For Sc3B5As8 (Pm), the aim is to locate the share of As replaced by P at which the density equals 3.814 g/cm³ within 0.300 g/cm³. The runs below were done with PET-OMat-S in UPET 0.3.1. Calculations for this entry are available only at 0, 12.5, 87.5 and 100 %.

At 100 %, the starting point, the calculation yields 3.014 g/cm³. The opening run sat at the end of the available range and fell short of the target. Only one direction is left to try, so 87.5 % follows, with a result of 3.176 g/cm³.

A linear estimate from the last two results puts the target near 38 %, so the next run is at 12.5 %, the closest setting available, and gives 4.490 g/cm³. Although 12.5 % and 87.5 % are adjacent settings whose results enclose the target of 3.814 g/cm³, neither falls within the tolerance, so the search finds no match. Of the two, 87.5 % comes closest at 3.176 g/cm³. A linear interpolation between them suggests the target would be reached near 51 %.

All runs from the steps above are collected in the table below, kept in the order in which they were done.

| share replaced (%) | density (g/cm³) |
|---|---|
| 100 | 3.014 |
| 87.5 | 3.176 |
| 12.5 | 4.490 |